Calculations at the PBE level in VASP were used to locate the pressure at which HfTaNb2C4 (Cmmm) attains a lattice parameter a of 6.3822 Å, to within 0.0020 Å. Runs can be carried out only at 0, 1.5, 3 and 4.5 GPa, with no intermediate settings.

We began at 0 GPa, which yields 6.3929 Å. With the current value too high, the choice of the next setting follows from the fact that pressure usually shortens the lattice parameters. Accordingly, 3 GPa is calculated next and yields 6.3716 Å. A straight line through the last two runs reaches the target at about 1.5 GPa. The nearest available setting is 1.5 GPa, which gives 6.3821 Å. This agrees with the target of 6.3822 Å within the tolerance, and the search therefore ends here.